In this example, the question is at which strain along [100] under uniaxial stress the density of Al3Ga2InN6 (Cm) reaches 4.979 g/cm³, within 0.006 g/cm³. To answer it, we run calculations with MACE-MPA-0 in MACE 0.3.16. In this tutorial, the only settings we can run are -1.5, 0, +1.5 and +3 %.

At 0 %, the first run comes out at 4.938 g/cm³.

So far the value is too low. Since stretching a crystal usually lowers its density, the next setting should lie on the side this points to, so we try -1.5 %. It gives 4.975 g/cm³.

This result is close enough to the target of 4.979 g/cm³, and the search stops here after two runs.